**Search for the share of F replaced by H that gives TlF (single layer) a target band gap**

Sought: the share of F replaced by H at which the band gap of TlF (single layer) reaches 0.96 eV, within 0.20 eV. This is answered by calculations with PBE in GPAW 26.7.0. Runs can be performed at the following settings only: 0, 25, 50, 75 and 100 %.

A first run at 25 % gives 2.05 eV. This lies above the target. For a second point, the run at 50 % gives 1.49 eV. A straight line through the two latest results meets the target at about 74 %. The setting 75 % is taken as nearest and gives 1.07 eV. This result lies within the tolerance, so no further runs are needed. Total: three runs.